For Pd2Se3S (P2_1), find the strain along [010] under uniaxial stress at which the uniaxial stress comes to −0.628 GPa within 0.100 GPa. Each run is a calculation with rev-vdW-DF2 in Quantum ESPRESSO. The setting must be one of -1, -0.5, +0.5 and +1 %, as no other runs are possible.

At −1 %, the first run gives −1.398 GPa.

Here the value is too low. It is known that more stretching needs more tensile stress, so +0.5 % is chosen next. The run gives 0.688 GPa.

By a linear estimate from the last two runs, the target lies near −0.45 %. The closest setting available, −0.5 %, gives −0.684 GPa.

That result is close enough to the target of −0.628 GPa, and the search stops after three runs.